### A hunt through crystals that contain copper for a given volume per atom

This search runs through 11 crystals that contain copper, one PET-OMat-S calculation in UPET 0.3.1 at a time, until a volume per atom of 21.75 Å³, within 0.40 Å³, turns up.

For each candidate, the table lists the mean atomic mass, which is known beforehand.

```json
[
  {"candidate": "Mg2CuGe", "structure": "F-43m", "mean atomic mass (u)": 46.2},
  {"candidate": "CuAu2Br2Cl", "structure": "P3m1", "mean atomic mass (u)": 108.8},
  {"candidate": "Sr2CuBr2O2", "structure": "I4/mmm", "mean atomic mass (u)": 61.5},
  {"candidate": "SmCuO3", "structure": "cubic perovskite", "mean atomic mass (u)": 52.4},
  {"candidate": "ZrCuSiP", "structure": "P4/nmm", "mean atomic mass (u)": 53.5},
  {"candidate": "Ga2Cu4O7", "structure": "P6_3/mmc", "mean atomic mass (u)": 38.9},
  {"candidate": "Co2NiCu", "structure": "Pmm2", "mean atomic mass (u)": 60.0},
  {"candidate": "LaZnCu", "structure": "Imm2", "mean atomic mass (u)": 89.3},
  {"candidate": "Y3CuTeSeS3", "structure": "P-6", "mean atomic mass (u)": 70.3},
  {"candidate": "LiCu2", "structure": "P6/mmm", "mean atomic mass (u)": 44.7},
  {"candidate": "Al4NiCu3", "structure": "Pmmm", "mean atomic mass (u)": 44.7}
]
```

Earlier data on crystals that contain copper suggest that the mean atomic mass and the volume per atom rise together: a higher mean atomic mass mostly comes with a larger volume per atom. The choice of candidates follows this. Al4NiCu3 goes first, with a volume per atom of 12.85 Å³. Too low. We turn to Y3CuTeSeS3, whose mean atomic mass is higher at 70.3 u, and obtain 35.94 Å³. A linear estimate from the last two results points to a mean atomic mass near 54.6 u. The closest candidate left is ZrCuSiP, at 53.5 u, which yields 15.27 Å³. A linear estimate places the target at a mean atomic mass of about 58.8 u. The candidate nearest to that is Co2NiCu, at 60.0 u, and it gives 11.07 Å³. Co2NiCu goes the wrong way, which shows that the mean atomic mass alone does not decide the outcome. We carry on. To raise the value, we try Sr2CuBr2O2, with a mean atomic mass of 61.5 u, which is higher. It returns 21.40 Å³. With that, the search finds its crystal and ends.